# Searching crystals that contain tungsten for a wanted c-axis phonon-limited resistivity at 300 K

Among 9 crystals that contain tungsten, we are looking for one whose c-axis phonon-limited resistivity at 300 K is 8.1 μΩ cm, to within 1.0 μΩ cm. Each candidate is calculated in turn with r2SCAN in the unnamed plane-wave code.

The table below gives the Fermi velocity for each candidate, taken from earlier calculations.

| candidate | structure | mean Fermi velocity (×10⁵ m/s) |
|---|---|---|
| CoW | P4/mmm | 6.0 |
| Ti2AlW | P4/mmm | 4.2 |
| VWC2 | P-3m1 | 3.4 |
| WMoC2 | P-3m1 | 3.7 |
| WMo3 | P4/mmm | 4.9 |
| WMo | P4/nmm | 5.6 |
| V2W | I4/mmm | 4.3 |
| TiAlWMo | P4mm | 3.1 |
| TiW3 | P4/mmm | 5.9 |

Among crystals that contain tungsten, a higher Fermi velocity usually goes with a lower c-axis phonon-limited resistivity at 300 K, according to earlier results. This helps us decide which candidate to try next.

Starting with Ti2AlW, we find a c-axis phonon-limited resistivity at 300 K of 36.2 μΩ cm. The result is above the target. We therefore move to a higher Fermi velocity and try TiW3 (5.9 ×10⁵ m/s), which gives 8.2 μΩ cm. This crystal matches the target of 8.1 μΩ cm, so the search ends after two runs.